# Crystals of four elements: a search on volume per atom

There are 10 crystals of four elements to choose from. We want one whose volume per atom is 14.6 Å³, to within 0.6 Å³. The volume per atom is calculated for each candidate in turn, with VASP at the PBE level. The mean atomic mass is already known for every candidate. It is listed below.

| candidate | mean atomic mass (u) |
|---|---|
| Ta3CrMo2N6 (C2/m) | 73 |
| LaAl6Ni4Cu2 (Immm) | 51 |
| InAgSeS (I2_12_12_1) | 83 |
| Zn2Hg2SnS5 (Imm2) | 81 |
| Sc2GaInN4 (P2/m) | 41 |
| Na6IClO2 (P4/mmm) | 33 |
| Mn2CoCuSb2 (R3m) | 79 |
| Ba3CrSb2As (Cmce) | 112 |
| TmV4In2Ni5 (P4/mbm) | 75 |
| LiMnPO4 (Pnma) | 22 |

Earlier results for crystals of four elements show a trend. Those with a higher mean atomic mass mostly have a larger volume per atom. We use this to guide the choice. First up is Ta3CrMo2N6, with a volume per atom of 10.2 Å³. The value falls short. InAgSeS has a higher mean atomic mass, namely 83 u. We calculate it and get 27.0 Å³. A linear estimate from the last two points suggests a mean atomic mass near 76 u. The closest remaining crystal is TmV4In2Ni5, at 75 u. The result is 14.8 Å³. This crystal matches the target within the tolerance. The search is done.